A crystal with a transverse speed of sound of 2.16 km/s (tolerance 0.07 km/s) is sought among 12 crystals of four elements. Each candidate is calculated in turn, using PET-MAD-S 1.6 in UPET. The mean nearest-neighbour distance of each candidate, taken from earlier calculations, is listed below.

| candidate | structure | mean nearest-neighbour distance (Å) |
|---|---|---|
| BaNaLi4Si2 | Pmm2 | 2.7682 |
| NaBiSeS | R3m | 2.9000 |
| Mg2VBO6 | R3 | 1.6437 |
| Hf4Te3SeS4 | R3m | 2.6402 |
| Al3SbPN | P3m1 | 2.1820 |
| Mg2ZnC3N6 | C2/m | 1.4643 |
| Sc4Zr2VTe2 | Amm2 | 2.8714 |
| GaIn3Sb3P | R3m | 2.5936 |
| AlCuBrN | I2_12_12_1 | 2.0186 |
| Cs2NaScCl6 | Fm-3m | 2.7632 |
| CdCu2GeS4 | P1 | 2.2948 |
| NbAl3Cu3Mo | Pm | 2.6177 |

Earlier results for crystals of four elements show that those with a larger mean nearest-neighbour distance mostly have a lower transverse speed of sound. This trend, which holds for crystals of four elements, was used to guide the choice.

Mg2VBO6 is calculated first: 4.56 km/s. Above target, hence a candidate with a larger mean nearest-neighbour distance: NaBiSeS (mean nearest-neighbour distance 2.9000 Å) gives 2.09 km/s. The crystal sought is therefore this one. No further candidates were examined.